Which of 9 films with (10-10) faces has a surface energy of 1.7 J/m², within 0.1 J/m²? The surface energy is calculated with PET-OMAD-S in UPET, one candidate at a time. Earlier calculations provide the mean nearest-neighbour distance of each candidate, as listed below.

\begin{tabular}{lrrr}
\hline
candidate & crystal structure & film & mean nearest-neighbour distance (Å) \\
\hline
CsRbCl2(10-10) & P-3m1 & 12.0 Å & 3.23 \\
MgO(10-10) & wurtzite & 14.3 Å & 1.94 \\
MgZnSe2(10-10) & P6\_3mc & 10.8 Å & 2.43 \\
GaN(10-10) & wurtzite & 8.4 Å & 1.88 \\
AuPd(10-10) & R-3m & 5.7 Å & 2.72 \\
CuAu5Sn6(10-10) & P-3m1 & 11.2 Å & 2.73 \\
Zn(10-10) & hcp & 11.5 Å & 2.62 \\
LiBr(10-10) & wurtzite & 3.6 Å & 2.43 \\
Pt2Si(10-10) & P-62m & 22.5 Å & 2.41 \\
\hline
\end{tabular}

The choice of candidates is guided by a trend seen in earlier results for films with (10-10) faces, in which a larger mean nearest-neighbour distance is mostly accompanied by a lower surface energy.

Beginning with LiBr(10-10), the surface energy is found to be 0.2 J/m².

The result falls short of the target, and the search turns to a smaller mean nearest-neighbour distance. The choice is GaN(10-10), at 1.88 Å, which yields 1.7 J/m².

With this value close to 1.7 J/m², the search has found its crystal after two runs.